Goal: find which of 11 indium vacancies in crystals that contain phosphorus has a defect formation energy of 3.901 eV, within 0.080 eV. The defect formation energy is calculated for one candidate at a time with PET-OMat-S in UPET 0.3.1.

Each candidate and its maximum shift of a host atom, computed earlier:

| candidate | crystal structure | defect | max. shift of a host atom (Å) |
|---|---|---|---|
| In2PN | R3m | In vacancy (next to 1 N), cell of 27 atoms | 1.519 |
| In4SbAsP2 | Amm2 | In vacancy (next to 2 As and 2 P), cell of 31 atoms | 0.300 |
| Ga2In3As2P3 | R3m | In vacancy (next to 4 P), cell of 29 atoms | 0.223 |
| Ga2In5P7 | Imm2 | In vacancy (site 3 of 3), cell of 27 atoms | 0.803 |
| Al3In3P2N4 | P3m1 | In vacancy (site 2 of 3), cell of 35 atoms | 0.615 |
| AlIn3As3P | P3m1 | In vacancy (site 1 of 3), cell of 31 atoms | 0.251 |
| GaIn3P4 | R3m | In vacancy (site 2 of 3), cell of 31 atoms | 0.160 |
| In7As6P | R3 | In vacancy (site 1 of 3), cell of 27 atoms | 0.257 |
| In3SbAsP | Cm | In vacancy (next to 2 As, 1 P and 1 Sb), cell of 35 atoms | 0.517 |
| Ga2InP3 | I-4m2 | In vacancy, cell of 29 atoms | 0.345 |
| InP | zinc blende | In vacancy, cell of 31 atoms | 0.169 |

Among indium vacancies in crystals that contain phosphorus, a larger maximum shift of a host atom has mostly gone with a lower defect formation energy in earlier results, so that guides which candidate to try.

A first calculation for the In vacancy in In7As6P gives 3.339 eV.

To raise the result, the next crystal has a smaller maximum shift of a host atom: the In vacancy in GaIn3P4, at 0.160 Å. Its calculation gives 3.929 eV.

Close enough to 3.901 eV, so this crystal is the one looked for.